The share of As replaced by Sb is adjusted until the lattice parameter c of AlAs (NiAs type) lies within 0.02 Å of 6.53 Å. Each run uses MACE-MPA-0 as implemented in MACE. The calculations are available only at the following settings: 0, 33.3, 66.7, 83.3 and 100 %.

The initial setting is 66.7 %. It gives 6.42 Å. Since the value is too low and one run gives no direction, the next run is at 33.3 %. It yields 6.27 Å.

The result moved away from the target. The search therefore turns to 83.3 %, on the opposite side, which gives 6.54 Å. This value is within the tolerance. The search ends after three runs. Interpolation between the calculated points gives about 81.9 % for exactly 6.53 Å.